# Locating the strain along [001] under uniaxial stress at which CsBiO3 (cubic perovskite) attains a given density

At which strain along [001] under uniaxial stress does the density of CsBiO3 (cubic perovskite) come to 8.047 g/cm³, to within 0.007 g/cm³? This question is addressed through PBEsol calculations carried out in Quantum ESPRESSO. Runs are possible at -2.4, -1.6, -0.8 and 0 % and at no other settings.

The initial run was made at 0 % and produced 7.913 g/cm³. It is established that stretching a crystal usually lowers its density. Given that the value so far is too low, the next setting to examine is -0.8 %, and its result is 7.957 g/cm³.

A straight line through the last two runs reaches the target at about -2.44 %. The nearest available setting is -2.4 %, which gave 8.049 g/cm³. This value agrees with the target of 8.047 g/cm³ within the tolerance, and the search ends here.

For reference, all runs reported so far are summarised in the table below, in order of execution.

\begin{tabular}{lr}
\hline
strain (\%) & density (g/cm³) \\
\hline
0 & 7.913 \\
-0.8 & 7.957 \\
-2.4 & 8.049 \\
\hline
\end{tabular}